## Finding a crystal with a chosen maximum atomic spin moment among crystals of two elements

Which of these 9 crystals of two elements has a maximum atomic spin moment of 2.15 μB, within 0.07 μB? The maximum atomic spin moment is calculated for one candidate at a time with PBE in FLEUR. The crystal structures were relaxed beforehand with PBEsol. From earlier calculations, we already know the density of states near the Fermi level of every candidate. The table lists them.

| candidate | DOS within 0.2 eV of the Fermi level (states/eV per atom) |
|---|---|
| CoRu3 (P-6m2) | 0.89 |
| NiPt (WC type) | 1.69 |
| CrNi3 (R-3m) | 1.63 |
| MnNi3 (P-6m2) | 1.96 |
| MnAl (CsCl type) | 1.00 |
| Fe2B (I4/mcm) | 0.78 |
| CoCu2 (CdI2 type) | 0.74 |
| Fe3Ge (Cu3Au type) | 0.71 |
| LuFe2 (cubic Laves) | 0.86 |

For crystals of two elements, the density of states near the Fermi level and the maximum atomic spin moment have mostly moved in opposite directions in earlier results. So we pick candidates with that in mind. Candidate one is MnNi3, which gives 0.00 μB. That is below the target. A crystal with a lower density of states near the Fermi level should help, so Fe3Ge (0.71 states/eV per atom) is next, giving 2.15 μB. That fits the target of 2.15 μB. The crystal is found after two runs.